Selecting a crystal by longitudinal speed of sound from crystals of two elements

Among 13 crystals of two elements, which one reaches a longitudinal speed of sound of 5.53 km/s within 0.20 km/s? WC calculations in GPAW 26.7.0 test one candidate at a time.

The mean atomic mass of the candidates, known in advance, is listed below.

```
candidate	mean atomic mass (u)
TiC (zinc blende)	29.9
AlP (rock salt)	29.0
LaZn (CsCl type)	102.1
TaC (rock salt)	96.5
AlAs (wurtzite)	51.0
MnFe (CsCl type)	55.4
NbZn3 (Cu3Au type)	72.3
BP (zinc blende)	20.9
SrTe (rock salt)	107.6
ZnTe (zinc blende)	96.5
GaN (rock salt)	41.9
VZn3 (Cu3Au type)	61.8
LiI (rock salt)	66.9
```

For crystals of two elements, earlier results link a higher mean atomic mass to a lower longitudinal speed of sound in most cases. The choice of the next candidate follows this trend. The first candidate is AlP, with a longitudinal speed of sound of 7.63 km/s. To lower the result, a crystal with a higher mean atomic mass is taken: AlAs (51.0 u). Its result is 5.78 km/s. By a linear estimate, the target lies at a mean atomic mass of about 54.0 u. The next candidate is MnFe, nearest at 55.4 u, with a result of 6.88 km/s. This goes against the rule of thumb: the value for MnFe lies further from the target. Other factors besides the mean atomic mass play a part. To lower the result, a crystal with a higher mean atomic mass is taken: NbZn3 (72.3 u). Its result is 5.48 km/s. This crystal meets the target of 5.53 km/s within the tolerance and is the one that was looked for.